## The biaxial strain in the (100) plane required for a prescribed density in Pd5Pt3Ge8 (Pm)

I ask at which biaxial strain in the (100) plane the density of Pd5Pt3Ge8 (Pm) reaches 10.57 g/cm³, within 0.01 g/cm³, and answer this with MACE-MPA-0 calculations in MACE 0.3.16. I could only run calculations at -0.5, 0, +0.5 and +1 %, so the answer is restricted to these settings.

A first calculation at 0 % results in 10.61 g/cm³. At this point my result was too high. It is known that stretching a crystal usually lowers its density, so the next setting I chose was +0.5 %, and it yielded 10.56 g/cm³. With 10.56 g/cm³ at +0.5 %, the target of 10.57 g/cm³ is reached after two runs. Interpolated between the runs, the exact value of 10.57 g/cm³ lies at about +0.400 %.